This search looks for the biaxial strain in the (001) plane that gives Mg3Hg2Se5 (I-4m2) a volume per atom of 27.424 Å³ ± 0.010 Å³. The runs are made with r2SCAN in VASP 6.6.1. The available settings are limited to -0.75, 0, +0.75 and +1.5 %.

The first run, at +0.75 %, gives 27.637 Å³. So far the value is too high. It is known that stretching a crystal usually gives it more volume. This points to 0 % as the next setting. The result is 27.537 Å³. A straight line through the last two runs reaches the target near −0.85 %. The nearest available setting is −0.75 %, which gives 27.428 Å³. The result is close enough to the target. No further runs are needed.